The aim here is to find the pressure at which WSnO5 (I4mm) attains a volume per atom of 19.34 Å³, to within 0.07 Å³. The answer comes from calculations with MACE-MPA-0, run in MACE. Within this study, a crystal can be computed at 0, 2, 4 and 8 GPa only.

At 2 GPa, the starting point, the calculation returns 18.96 Å³. It is well established that pressure lowers the volume per atom. As the current result was too low, the setting 0 GPa was the sensible next choice, and it returned 19.38 Å³.

The value is acceptably close to 19.34 Å³, and no further runs are required. Between the runs, the value should pass through exactly 19.34 Å³ at approximately 0.19 GPa.